Tuning the volume per atom of ZrN (rock salt) by share of Zr replaced by Hf

This memo records a search for the share of Zr replaced by Hf at which ZrN (rock salt) reaches a volume per atom of 11.98 Å³, give or take 0.03 Å³. All runs use revTPSS in VASP 6.6.1. My runs are limited to 0, 25, 50, 75 and 100 %.

A first calculation at 25 % yields 11.89 Å³. Too low. A single run gives no direction, so I added a run at 75 % and got 11.62 Å³. From the last two runs, a linear estimate points to about 8 %, so I chose 0 % as the nearest available setting. It gives 12.03 Å³. No setting meets the target. The target of 11.98 Å³ lies between the results for 0 % and 25 %, which are neighbours, but neither is within tolerance. The closest is 0 % with 12.03 Å³. A straight line between the two results reaches 11.98 Å³ at about 9 %.

I list the runs here in the sequence in which I carried them out.

```json
[
  {"share replaced (%)": 25, "volume per atom (Å³)": 11.89},
  {"share replaced (%)": 75, "volume per atom (Å³)": 11.62},
  {"share replaced (%)": 0, "volume per atom (Å³)": 12.03}
]
```